**Looking for a target formation energy among crystals that contain niobium**

The question here is which of 11 crystals that contain niobium has a formation energy of -0.64 eV/atom, within 0.04 eV/atom. We calculate the formation energy for one candidate at a time with PET-OMat-S in UPET.

Earlier calculations give the mean nearest-neighbour distance for each candidate:

```
candidate   structure  mean nearest-neighbour distance (Å)
Ta3Nb4N7         I4mm                                 2.20
Nb3Co6NiW3         Cm                                 2.50
ZrNb2MoN4        P3m1                                 2.23
ZrNb5            P2/m                                 2.80
Hf5NbC3          P31m                                 2.25
Ta5Nb2WC6          Pm                                 2.19
NbGaCS            R3m                                 2.26
Nb2CN          P4/mmm                                 2.24
Hf4Nb2C3N3         Pm                                 2.24
TaNbV2C4         C2/m                                 2.15
Ta3Nb5           Pmmm                                 2.87
```

Among crystals that contain niobium, a larger mean nearest-neighbour distance has mostly gone together with a higher formation energy in earlier results, which helps guide the choice here.

Our first calculation is for Nb3Co6NiW3. The result is -0.12 eV/atom.

To bring the value down, we choose a crystal with a smaller mean nearest-neighbour distance, namely Ta3Nb4N7 (2.20 Å). The result is -0.98 eV/atom.

Drawing a straight line through the last two points, the target should be near a mean nearest-neighbour distance of 2.32 Å. We take NbGaCS (2.26 Å), the nearest one left, and get -0.19 eV/atom.

From the last two results, a straight line suggests a mean nearest-neighbour distance of about 2.23 Å. Among the remaining crystals, ZrNb2MoN4 with 2.23 Å is closest. It gives -0.90 eV/atom.

That is too low. The next candidate, Hf5NbC3, has a larger mean nearest-neighbour distance (2.25 Å) and gives -0.66 eV/atom.

This is close enough to the target of -0.64 eV/atom, so the search ends with this crystal after five runs.